In this example, runs with PBE in GPAW 26.7.0 are made at different settings of thickness of a film with (001) faces until the surface energy of HfC (rock salt) lies within 0.005 J/m² of 1.761 J/m². Calculations are available only at the following settings: 4.7, 7, 9.3 and 11.6 Å.

A first calculation at 4.7 Å gives 1.841 J/m². An extreme setting was used first, and the value it produced is above the target. Because no setting lies further out, the search proceeds inward to 9.3 Å, which gives 1.749 J/m². The results at 4.7 Å and 9.3 Å bracket the target. A run at 7 Å, between them, gives 1.762 J/m². This is within the tolerance, so the search ends.

The table that follows summarizes every run above, ordered as performed.

```
thickness (Å)  surface energy (J/m²)
4.7                            1.841
9.3                            1.749
7                              1.762
```